At which pressure does the density of TaVO5 (I4mm) reach 4.271 g/cm³, within 0.020 g/cm³? PBE calculations in VASP are used to find out. Runs are available only at 0, 4, 8 and 12 GPa.

A first calculation at 8 GPa yields 4.505 g/cm³. The last result is too high. Given that pressure raises the density, the search continues with 0 GPa. The result there is 4.260 g/cm³. This meets the target of 4.271 g/cm³ within the allowed deviation. No further runs are needed.